Calculations with MACE-MPA-0+D3(BJ) in MACE 0.3.16 are used to find, among 11 crystals that contain magnesium, one whose formation energy is -0.82 eV/atom within 0.08 eV/atom. Candidates are taken one at a time.

The table below gives the volume per atom of each candidate, taken from earlier calculations.

| candidate | structure | volume per atom (Å³) |
|---|---|---|
| MgZnS2 | P-4m2 | 20.89 |
| Mg2Zn3Cd3O8 | Pm | 13.62 |
| MgAlInO4 | R3m | 11.31 |
| Mg6Te5Se | Cm | 31.77 |
| MgZn2CdO4 | R3m | 13.10 |
| MgBi2O6 | P4_2/mnm | 13.06 |
| Mg3ZnSi2Sn2O12 | R3 | 10.19 |
| MgZn4CdO6 | Cm | 12.77 |
| MgSiO3 | Pnma | 8.27 |
| MgZnCd2Te4 | P3m1 | 33.04 |
| MgZrHfPbO6 | I-4 | 12.97 |

Previous work on crystals that contain magnesium shows that a larger volume per atom usually goes with a higher formation energy. Within crystals that contain magnesium, this serves as a guide when choosing which candidate to calculate.

Beginning with Mg2Zn3Cd3O8, the result is -1.70 eV/atom.

The result is below the target, which points to a crystal with a larger volume per atom. MgZnS2, whose volume per atom is 20.89 Å³, gives -1.18 eV/atom.

This is too low, so the next candidate has a larger volume per atom: Mg6Te5Se, with 31.77 Å³. It gives -0.88 eV/atom.

Mg6Te5Se meets the target with -0.88 eV/atom.